At which share of Bi replaced by Sb does the Young's modulus of PdPt3Bi8 (R-3) reach 101.7 GPa, within 2.0 GPa? Calculations with MACE-MPA-0 in MACE answer this. Calculations are available only at the following settings: 12.5, 62.5, 87.5 and 100 %.

A first calculation at 100 % yields 109.8 GPa. Starting at an extreme setting gave a value above the target. The remaining candidates therefore all lie on one side, and 87.5 % is tried next. The result is 102.9 GPa. Here the result meets the tolerance, and the search ends.